At which biaxial strain in the (100) plane does the density of Sc2GeTe3Se (Imm2) reach 5.049 g/cm³, within 0.020 g/cm³? We answer this with MACE-MPA-0 calculations in MACE 0.3.16. Only the settings 0, +1.5, +3 and +4.5 % are available for runs.

We start at 0 % and obtain 5.170 g/cm³. The value so far is too high. Since stretching a crystal usually lowers its density, the search moves to +1.5 %, which gives 5.042 g/cm³. The result matches the target of 5.049 g/cm³ within the tolerance, and the search stops after two runs. Interpolated between the runs, exactly 5.049 g/cm³ lies at roughly +1.42 %.